This section identifies which of 16 films that contain hafnium reaches a minimum direct gap of 0.5 eV to within 0.1 eV. Each candidate is calculated in turn with PBE in VASP 6.6.1.

The following table lists the mean nearest-neighbour distance of the candidates, taken from earlier calculations.

```
candidate       crystal structure                    film  mean nearest-neighbour distance (Å)
HfSnS4(110)                I4_1/a                   4.4 Å                               2.3892
Hf2SN2(11-20)            P6_3/mmc                   7.2 Å                               2.1733
CaHfTeO2(100)                I4mm                   7.6 Å                               2.2405
HfGeO4(001)                I4_1/a                  10.6 Å                               1.8481
ZrHfTi2O8(100)              I-4m2                   3.4 Å                               1.8702
Hf2P2S(10-11)               P-3m1                   6.2 Å                               2.4572
HfSiO4(110)              I4_1/amd                   4.7 Å                               1.7364
Hf3Se2O4(001)                   –  8 Å, Se at the surface                               2.1552
HfPbS3(010)                  Pnma                   7.6 Å                               2.4519
MgHf2O5(001)                 Cmcm                  15.7 Å                               1.9864
ZrHf3O8(010)                 Immm                  10.3 Å                               2.0263
Zr2Hf3O10(001)                  –  8 Å, Zr at the surface                               2.0183
HfSnO4(010)                P2_1/m                   3.5 Å                               1.9954
HfReTe2S2(110)               Imm2                   5.3 Å                               2.5002
Ba2HfO4(001)               I4/mmm                  20.3 Å                               2.2848
HfSiC2(11-20)                 R3m                   6.6 Å                               1.9240
```

For films that contain hafnium, earlier results indicate that the minimum direct gap is mostly smaller where the mean nearest-neighbour distance is larger. This trend guides the search.

1. The first candidate is HfSiO4(110), with a calculated minimum direct gap of 3.9 eV.
2. This is above the target, so a crystal with a larger mean nearest-neighbour distance is next: Hf2P2S(10-11), with 2.4572 Å. It gives 0.6 eV.

With a result matching 0.5 eV, this crystal is the one sought, identified after two runs.